Finding the strain along [1-100] under uniaxial stress that gives ZnCdTeSe (P3m1) a chosen density

The goal is the strain along [1-100] under uniaxial stress at which ZnCdTeSe (P3m1) has a density of 5.79 g/cm³, to within 0.01 g/cm³. Each run uses Stillinger-Weber in LAMMPS. Only -4.5, -3, -1.5 and 0 % are open to calculation.

We start at 0 % and get 5.68 g/cm³. The result is too low, and stretching a crystal usually lowers its density. So -1.5 % is the next setting. It yields 5.72 g/cm³.

The linear estimate from the last two runs is about -4.1 %. We take -4.5 %, the nearest available, and obtain 5.79 g/cm³. That is within the tolerance, so no further run is needed. Total: three runs.